Using PBEsol in the unnamed plane-wave code, we look for the pressure that brings the lattice parameter c of AlIn6Sb4P3 (R3m) to 75.039 Å, with a tolerance of 0.030 Å. The available settings are limited to 0, 0.5, 1 and 1.5 GPa.

Our first try is at 1 GPa, which gives 74.809 Å. Our current value is too low, and pressure usually shortens the lattice parameters. The search therefore moves to 0.5 GPa, which gives 75.026 Å. The result is close enough to the target, so we are done after two runs.